The question is at which strain along [110] under uniaxial stress the minimum direct gap of AlSb (zinc blende) comes to 1.395 eV, within 0.005 eV. It is settled by PBEsol calculations run in VASP. Runs are possible only at -2.4, -1.6, -0.8 and 0 %.

Starting at 0 %: 1.449 eV. Since the first run was at the end of the range and already came out too high, the search can move in one direction only. -0.8 % gives 1.427 eV. Drawing a straight line through the last two results puts the target near -1.96 %. Next run at -1.6 %, the nearest available, gives 1.397 eV. This is within the tolerance, so the search ends.